Picking a crystal with a set minimum direct gap from crystals of three elements

The question is which of 13 crystals of three elements has a minimum direct gap of 4.564 eV, within 0.200 eV. The minimum direct gap is calculated with PBEsol in the unnamed code, one candidate at a time.

Based on earlier calculations, the candidates have the following formation energy:

```
candidate        formation energy (eV/atom)
ThZr2O6 (C2/m)                        −3.59
LuScF6 (P2/m)                         −3.91
Al3In2P5 (Imm2)                       −0.42
ScAlN2 (I-42d)                        −1.50
Si4SnC5 (I-4)                         −0.04
Li4AsH (I4_1/a)                       −0.53
SrSnS2 (P2_1/c)                       −1.36
CaTiN2 (P3m1)                         −1.27
GaPO4 (P3_121)                        −2.18
Zn3Hg2S5 (R3m)                        −0.54
Al6Sb5P (Pmm2)                        −0.17
LuBiO4 (C2/c)                         −2.05
CuBS2 (I-42d)                         −0.43
```

The choice is guided by a trend seen in earlier results for crystals of three elements: a higher formation energy mostly goes with a smaller minimum direct gap.

1. I began with Al6Sb5P and got a minimum direct gap of 0.621 eV.
2. Since the result is below the target, I picked LuScF6, with a lower formation energy of −3.91 eV/atom, and got 5.052 eV.
3. The last two results, joined by a straight line, reach the target at a formation energy of about −3.50 eV/atom. So next is ThZr2O6, with −3.59 eV/atom, giving 4.627 eV.

It falls within the tolerance, so the crystal has been found.